Using PBEsol in VASP, we look for the biaxial strain in the (001) plane that brings the volume per atom of Sr2HfTiO6 (Fm-3m) to 13.20 Å³, with a tolerance of 0.02 Å³. The available settings are limited to 0, +0.8, +1.6 and +2.4 %.

The first calculation is done at 0 %. It comes out at 12.74 Å³. Our current value is too low, and stretching a crystal usually gives it more volume. The search therefore moves to +0.8 %, which gives 12.89 Å³. A straight line through the last two runs reaches the target at about +2.45 %. The nearest setting available is +2.4 %, which gives 13.21 Å³. This lies within the tolerance around the target of 13.20 Å³, and the search stops after three runs.